Which of these 12 sheets that contain bismuth has an ionisation energy of 5.1 eV, within 0.1 eV? We find out by calculating ionisation energy for one candidate after another with PBEsol in the unnamed plane-wave code. From earlier calculations we already know the mean nearest-neighbour distance for every candidate. The table lists them.

```
candidate      mean nearest-neighbour distance (Å)
Bi5SbTe9                                      3.05
PbBi2Te4                                      3.11
Bi2Sb4Se9                                     2.82
BiSbS3                                        2.65
BiSbTeSe2                                     2.89
Bi2Sb2Te2SeS3                                 2.77
Bi4Sb2Te3S6                                   2.78
Bi4Sb2TeS8                                    2.72
Ge3BiSb5Te12                                  2.96
Bi2Sb2Te4SeS                                  2.94
BiSbTeSeS                                     2.79
BiBrO                                         2.60
```

Looking at earlier results for sheets that contain bismuth, we see that a larger mean nearest-neighbour distance usually comes with a lower ionisation energy. That tells us where to look.

1. The first candidate is Bi4Sb2Te3S6, which gives 5.6 eV.
2. The value being too high, the search turns to BiSbTeSe2, which has a larger mean nearest-neighbour distance (2.89 Å). Its calculated value is 5.6 eV.
3. Too high. Next is Ge3BiSb5Te12, whose mean nearest-neighbour distance is larger at 2.96 Å, and it gives 4.9 eV.
4. Fitting a straight line through the last two results, we'd want a mean nearest-neighbour distance of roughly 2.94 Å. Bi2Sb2Te4SeS comes closest among the rest at 2.94 Å. It gives 5.1 eV.

That matches the target of 5.1 eV within the tolerance, so this crystal is the one we wanted.